Among 13 crystals that contain phosphorus, we want one whose band gap is 2.449 eV, within 0.100 eV. The band gap is calculated for each candidate in turn, with PBEsol in the unnamed code. Here is the mean nearest-neighbour distance of each candidate, taken from earlier calculations:

| candidate | structure | mean nearest-neighbour distance (Å) |
|---|---|---|
| Al4AsP3 | R3m | 2.377 |
| In4Sb3P | P-43m | 2.682 |
| Zn2Sn2Sb3P | C2 | 2.508 |
| GaP | wurtzite | 2.352 |
| In3SbP2 | I-4m2 | 2.608 |
| AgP2 | P2_1/c | 2.282 |
| Ga3BP2N2 | Pm | 1.953 |
| Zn2GaPN4 | I-4 | 1.787 |
| GaIn6P7 | R3 | 2.478 |
| YPO4 | I4_1/amd | 1.674 |
| AlP | P6_3/mmc | 2.345 |
| GaIn3P4 | P3m1 | 2.472 |
| In6Sb3As2P | Cm | 2.656 |

Among crystals that contain phosphorus, those with a larger mean nearest-neighbour distance mostly have a smaller band gap, judging by earlier results. That shapes which candidate we try.

Our first run is on Al4AsP3, which gives 1.204 eV. Too low. Next is AgP2, whose mean nearest-neighbour distance is smaller at 2.282 Å, and it gives 0.551 eV. Against the rule of thumb, AgP2 ends up further from the target. Mean nearest-neighbour distance is only part of the picture, so the search goes on. Since the value is too low, we try Ga3BP2N2, which has a smaller mean nearest-neighbour distance of 1.953 Å. Result: 0.000 eV. The result for Ga3BP2N2 goes the opposite way from what the rule of thumb suggests. Clearly more than mean nearest-neighbour distance is at play here. We keep going. Since the value is too low, we try YPO4, which has a smaller mean nearest-neighbour distance of 1.674 Å. Result: 5.965 eV. A linear estimate from the last two points lands at about 1.838 Å for mean nearest-neighbour distance. The closest remaining candidate is Zn2GaPN4 (1.787 Å), which gives 2.431 eV. The search ends here after five runs: Zn2GaPN4 gives 2.431 eV, within tolerance of the target of 2.449 eV.